**Adjusting biaxial strain in the (11-20) plane to reach a target strain normal to the plane in TaNbCN (P3m1)**

Target for this search: a strain normal to the plane of −1.835 % for TaNbCN (P3m1), within 0.300 %, set by choosing the biaxial strain in the (11-20) plane. The runs are done with PET-OMat-S in UPET 0.3.1. At present, the calculations can be carried out at -2.4, -1.2, +1.2 and +2.4 % only.

Starting at −2.4 %, the calculation gives 3.286 %.

The value so far is too high. Because a crystal that is stretched in a plane usually gets thinner across it, the next run uses −1.2 %, which gives 1.622 %.

Next, +1.2 % is chosen as the setting nearest to +1.3 %, where a straight line through the last two runs meets the target. It gives −1.681 %.

This lies within the tolerance, so the search ends here.